Searching among crystals of three elements for a target longitudinal speed of sound

The aim here is to identify, among 11 crystals of three elements, a crystal whose longitudinal speed of sound equals 5.11 km/s within 0.08 km/s. Candidates are calculated one after another with Stillinger-Weber in LAMMPS. Each candidate is listed below with its mean atomic mass, which does not need to be calculated.

```
candidate,structure,mean atomic mass (u)
Zn3Cd4S7,Imm2,62.2
Zn2CdTe3,P3m1,104.3
Cd3Hg2Te5,R3m,137.6
Hg4TeSe3,P3m1,145.9
Cd2SeS,I-42d,84.0
Hg5SeS4,R3m,121.0
ZnCd2S3,P3m1,64.4
Zn4CdS5,I-4m2,53.4
ZnHgSe2,R3m,106.0
Hg7Se2S5,I-4m2,123.0
Zn3TeSe2,I-4m2,80.3
```

Previous results for crystals of three elements indicate that the longitudinal speed of sound is mostly lower where the mean atomic mass is higher. This relation informs the selection.

For ZnHgSe2, the first candidate, the calculation yields 3.57 km/s. The result lies below the target. A candidate with a lower mean atomic mass is therefore selected, namely Zn4CdS5, at 53.4 u, and its calculation yields 5.07 km/s. This crystal is therefore the one sought, and the search ends.